Sought among 13 point defects in crystals that contain titanium: a change in volume per atom of 0.75 %, within 0.10 %. Candidates are calculated one at a time with r2SCAN+D3(BJ) in VASP 6.6.1. Each candidate's distance to the site's neighbours is already known from earlier calculations:

\begin{tabular}{lrrr}
\hline
candidate & crystal structure & defect & mean distance to neighbours (Å) \\
\hline
HfTiSe2S2 & P2/m & Sb-doped, cell of 24 atoms & 2.64 \\
TiSnTe2S2 & P3m1 & P-doped, cell of 24 atoms & 2.55 \\
TiMoTe2Se2 & P3m1 & P-doped, cell of 24 atoms & 2.39 \\
ZrHf2TiSe8 & P-3m1 & 3.12\% Bi & 3.04 \\
ZrTiSe2S2 & P3m1 & As-doped, cell of 24 atoms & 2.54 \\
HfTi4Se7S3 & P3m1 & 11.1\% P & 2.42 \\
HfTiSe4 & P-3m1 & Br-doped, cell of 24 atoms & 2.70 \\
TiMoSe2S2 & P3m1 & Sb-doped, cell of 24 atoms & 2.95 \\
Ti2SnS6 & P-31m & Bi-doped, cell of 27 atoms & 2.66 \\
TiSnSe3S & Pm & 25\% Sc & 2.67 \\
TiPtS4 & P-3m1 & Cl-doped, cell of 24 atoms & 2.55 \\
TiPt3Se7S & Pm & 7.14\% Br & 2.65 \\
Hf2TiS6 & P-3m1 & 12.5\% In & 2.59 \\
\hline
\end{tabular}

For point defects in crystals that contain titanium, earlier results link a larger distance to the site's neighbours mostly to a larger change in volume per atom. The choice of candidates follows this.

Starting with TiSnSe3S with 25% Sc: change in volume per atom 0.41 %. Since the result falls short, the next pick has a larger distance to the site's neighbours: Br-doped HfTiSe4 at 2.70 Å, yielding 0.71 %. Match found after two runs: this crystal meets 0.75 % within tolerance.